# Selecting from crystals that contain gallium by their band gaps

Which of 9 crystals that contain gallium has a band gap of 4.2 eV, within 0.1 eV? To find out, the band gap is calculated with G0W0@LDA in ABINIT 10.8.3 for one candidate at a time. Before these calculations, all structures were relaxed with PBE. The table below lists the mean atomic mass of each candidate, which is already known.

```
candidate,structure,mean atomic mass (u)
GaN,wurtzite,41.9
SrGaSiH,P3m1,46.6
GaAlAs2,P3m1,61.6
AlGaInP3,P3m1,50.7
GaAlN2,P3m1,31.2
GaN,zinc blende,41.9
Al2GaN3,P3m1,27.6
GaInAsP,Pmm2,72.6
Ga3As2P,P3m1,65.0
```

Among crystals that contain gallium, a higher mean atomic mass has mostly gone together with a smaller band gap in earlier results, and the search makes use of this.

1. Calculated first, GaAlAs2 has a band gap of 1.0 eV.
2. Since the value falls short of the target, the search moves to Al2GaN3, whose mean atomic mass of 27.6 u is lower. Its result is 4.2 eV.

Here the target of 4.2 eV is met, and the crystal in question has been found after two runs.